## The elastic constant C13 of crystals that contain gadolinium and a search for a target value

This search covers 12 crystals that contain gadolinium. The target elastic constant C13 is 25.58 GPa, with a tolerance of 3.00 GPa. One candidate at a time is calculated with MACE-MPA-0, using MACE.

For each candidate, earlier calculations provide the mean nearest-neighbour distance. The table collects these values.

```
candidate  structure  mean nearest-neighbour distance (Å)
LaGdSO2         P3m1                               2.4703
GdY2N3         P-3m1                               2.4668
GdLuO3         P-3m1                               2.2662
GdYN2         P4/mmm                               2.4762
GdAgS2           R3m                               2.5806
CeGd2O3        I-4m2                               2.3283
Gd4BiSbO4     P4/mmm                               2.5201
LaGd3O6         P3m1                               2.3507
CaGdCuO4        I4mm                               2.0527
YbGdAl2O6      P-3m1                               1.9450
LaGdSeO2        P3m1                               2.4892
GdScO3          P3m1                               2.1778
```

We use a rule from earlier results for crystals that contain gadolinium. In these crystals, the elastic constant C13 mostly falls as the mean nearest-neighbour distance rises. So a larger mean nearest-neighbour distance points to a lower elastic constant C13.

The first candidate is YbGdAl2O6. Its elastic constant C13 comes out at 112.06 GPa. This result is too high. A crystal with a larger mean nearest-neighbour distance is tried next. That is Gd4BiSbO4, with a mean nearest-neighbour distance of 2.5201 Å. It gives 42.93 GPa. Since the result is too high, the next candidate has a larger mean nearest-neighbour distance. It is GdAgS2, whose mean nearest-neighbour distance is 2.5806 Å. The calculation gives 25.13 GPa. The value meets the target of 25.58 GPa. The search ends with this crystal.